It was to be found at which pressure the Fermi velocity of Te (Pm-3m) comes to 16.450 ×10⁵ m/s, within 0.030 ×10⁵ m/s. For this, calculations were run with r2SCAN in VASP 6.6.1. The answer has to be looked for among 0, 1, 2 and 4 GPa, since runs are possible at these settings only.

A value of 16.099 ×10⁵ m/s was obtained from the first run, at 0 GPa.

Since the first run already used an extreme setting and its value came out too low, the search could only continue in one direction. The next run was made at 2 GPa, which gave 16.445 ×10⁵ m/s. The tolerance is met by this value, so the search was concluded.